The search covers 14 crystals that contain gallium, with a formation energy of -0.601 eV/atom, within 0.080 eV/atom, as the aim. One candidate at a time is calculated with SevenNet-l3i5 in SevenNet 0.13.0.

The following table gives, for each candidate, the mean nearest-neighbour distance obtained in earlier calculations.

| candidate | structure | mean nearest-neighbour distance (Å) |
|---|---|---|
| AlGaIn2O6 | Cm | 1.8880 |
| Ba6GaBiO2 | P4/mmm | 2.9883 |
| Mg2Sc2AlGaO8 | Pm | 1.9612 |
| LiGa2Ni | Heusler | 2.5628 |
| AlGa3Cu4O8 | C2/m | 1.8996 |
| AlGa3Sb3As | P3m1 | 2.6102 |
| NbGaO4 | P2/c | 1.9459 |
| ScGaCu2O4 | P-6m2 | 1.9065 |
| GaAgHg2S4 | Pmn2_1 | 2.4168 |
| Ga2InP3 | Cmc2_1 | 2.4194 |
| Ga2SbAs | P-6m2 | 2.7275 |
| GaPO4 | P3_121 | 1.5951 |
| YAl2GaN4 | P-42m | 1.9908 |
| CsGaS2 | C2/c | 2.6619 |

Since earlier results for crystals that contain gallium mostly pair a larger mean nearest-neighbour distance with a higher formation energy, the search is steered accordingly. The first candidate is AlGa3Cu4O8, with a formation energy of -1.514 eV/atom. Since the result is too low, GaAgHg2S4 is taken next, with its larger mean nearest-neighbour distance of 2.4168 Å. It gives -0.330 eV/atom. Too high. Moving to a smaller mean nearest-neighbour distance, the next candidate is YAl2GaN4 (1.9908 Å), which gives -1.034 eV/atom. The results so far, together with the rule that guided the search, place the mean nearest-neighbour distance of the wanted crystal between 1.9908 Å and 2.4168 Å, yet no untried candidate falls in that interval. The closest result, -0.330 eV/atom, belongs to GaAgHg2S4, and the search ends here after three runs.